## Screening crystals of space group P2/m for a set bulk modulus

The task is to find, among 10 crystals of space group P2/m, a crystal with a bulk modulus of 54.95 GPa give or take 6.00 GPa. We work through the candidates one by one, using PET-OMAD-S in UPET.

From earlier calculations, we already know the volume per atom of each candidate. The table below lists these values.

```
candidate   volume per atom (Å³)
SrCaBrN                     22.0
Cu5Pt                       12.1
Lu4Sb2AsP                   24.1
YScAlN3                     11.3
NbW3Si8                     13.6
W3MoSi8                     13.3
VW3Si8                      13.2
CsRbCd8As6                  27.0
ScTaMo2                     16.8
TaW3Si8                     13.6
```

For crystals of space group P2/m, earlier results point to an opposite trend: a larger volume per atom mostly means a lower bulk modulus. That trend guides our choice. Our first calculation is for YScAlN3, with a result of 189.67 GPa. We are too high, which points to a crystal with a larger volume per atom. With 24.1 Å³, Lu4Sb2AsP fits, and it gives 59.90 GPa. This crystal matches the target of 54.95 GPa, so the search ends after two runs.